### Matching the product of resistivity and mean free path of Mg (hcp) to a target through the pressure

Question: which pressure gives Mg (hcp) a product of resistivity and mean free path of 9.633 ×10⁻¹⁶ Ω m², to within 0.007 ×10⁻¹⁶ Ω m²? Runs with VASP 6.6.1 at the RPBE level settle it. The calculations are limited to 0, 0.5, 1 and 1.5 GPa.

Starting at 1.5 GPa, we obtain 9.777 ×10⁻¹⁶ Ω m². Since the first run was already at an end of the range and came out too high, all remaining settings lie on one side. 0.5 GPa is next and gives 9.696 ×10⁻¹⁶ Ω m². From a straight line through the last two runs, the estimate is −0.28 GPa. The run at 0 GPa, nearest to it, gives 9.631 ×10⁻¹⁶ Ω m². This lies close enough to the target of 9.633 ×10⁻¹⁶ Ω m², and the search is complete after three runs.